**Matching a target maximum zone-centre phonon frequency without LO shift within crystals that contain lanthanum**

Target: a maximum zone-centre phonon frequency without LO shift of 815.23 cm⁻¹, within 20.00 cm⁻¹. Candidates: 8 crystals that contain lanthanum. Each is calculated in turn with MACE-MPA-0 in MACE.

Known values of the volume per atom from earlier calculations are listed for all candidates.

\begin{tabular}{lrr}
\hline
candidate & structure & volume per atom (Å³) \\
\hline
LaLuAl2O6 & P4/mmm & 10.472 \\
LaYTa2O8 & P2 & 13.438 \\
LaYO3 & P-3m1 & 15.220 \\
KLaMoO4 & I4mm & 14.830 \\
KLaZrHfO6 & F-43m & 14.272 \\
CsLaSn2O6 & I-42m & 14.413 \\
LaTe & rock salt & 34.095 \\
Li2LaGa & Heusler & 20.278 \\
\hline
\end{tabular}

For crystals that contain lanthanum, earlier results link the volume per atom to the maximum zone-centre phonon frequency without LO shift. A larger volume per atom mostly means a lower maximum zone-centre phonon frequency without LO shift. Candidates are chosen accordingly.

CsLaSn2O6 is calculated first. It gives 636.27 cm⁻¹. Too low. The next pick is LaYTa2O8, whose volume per atom is smaller, at 13.438 Å³. It gives 762.55 cm⁻¹. The result falls short. The search moves to a smaller volume per atom. The candidate is LaLuAl2O6, at 10.472 Å³. The result is 802.71 cm⁻¹. The condition is fulfilled by this crystal. No further candidates are examined.